# A target estimated Vickers hardness among crystals of space group Pm

The aim is to find which of 15 crystals of space group Pm has an estimated Vickers hardness of 5.96 GPa to within 0.30 GPa. Candidates are taken one at a time and calculated with PBEsol in VASP 6.6.1. From earlier calculations, the mean nearest-neighbour distance of each candidate is already known. The values are listed below.

| candidate | mean nearest-neighbour distance (Å) |
|---|---|
| Ga4AsP3 | 2.36 |
| AlGa2InSb4 | 2.67 |
| GaAl3N4 | 1.90 |
| Al4As3P | 2.42 |
| Al2GaInSb3As | 2.59 |
| Si3Ge2SnN8 | 1.78 |
| Al3GaSb4 | 2.66 |
| Al2GaInSb4 | 2.68 |
| AlIn3N4 | 2.02 |
| Al3GaAs2P2 | 2.39 |
| Al4AsP3 | 2.38 |
| AlGa2InAsP3 | 2.39 |
| AlGa2InSb3P | 2.54 |
| Al7GaP8 | 2.36 |
| GaIn3SbP3 | 2.50 |

In crystals of space group Pm, as earlier results show, the estimated Vickers hardness mostly decreases as the mean nearest-neighbour distance becomes larger. This served as our guide in the search.

We start with Ga4AsP3, which gives 7.54 GPa. Since the value is too high, the next choice is GaIn3SbP3, with a larger mean nearest-neighbour distance of 2.50 Å. Its result is 4.54 GPa. A linear estimate from the last two results gives a mean nearest-neighbour distance of about 2.43 Å. The closest remaining candidate is Al4As3P, at 2.42 Å. It gives 5.95 GPa. That matches the target of 5.96 GPa, and the search stops after three runs.